Selection of a crystal by longitudinal speed of sound from crystals of space group Amm2 that contain nitrogen

To identify which of 12 crystals of space group Amm2 that contain nitrogen reaches a longitudinal speed of sound of 5.1 km/s, within 0.1 km/s, the candidates are calculated in turn with PET-OMAD-S in UPET 0.3.1. Earlier calculations give the following values of the mean nearest-neighbour distance for the candidates.

| candidate | mean nearest-neighbour distance (Å) |
|---|---|
| MoPN3 | 1.7097 |
| Ca4InAuN2 | 2.4667 |
| TaNb2V3N6 | 2.0926 |
| Ti2NbCN2 | 2.1196 |
| ZrHf3CN3 | 2.2496 |
| HfTi3N2 | 2.0896 |
| Sc6Al3GaN10 | 2.1207 |
| Sc3Ta3Ga2N2 | 2.2772 |
| YSc3In2N6 | 2.2323 |
| TiTaNbN3 | 2.1718 |
| TaW2CN2 | 2.1781 |
| Ta2WCN2 | 2.0572 |

For crystals of space group Amm2 that contain nitrogen, a larger mean nearest-neighbour distance has mostly been found together with a lower longitudinal speed of sound. The next candidate is chosen on this basis. The first candidate is YSc3In2N6, for which a longitudinal speed of sound of 7.4 km/s is obtained. Too high a value is obtained, so the search moves to a larger mean nearest-neighbour distance. For Ca4InAuN2, with 2.4667 Å, the result is 4.1 km/s. Too low a value is obtained, so the search moves to a smaller mean nearest-neighbour distance. For Sc3Ta3Ga2N2, with 2.2772 Å, the result is 5.1 km/s. The crystal sought is thus found after three runs.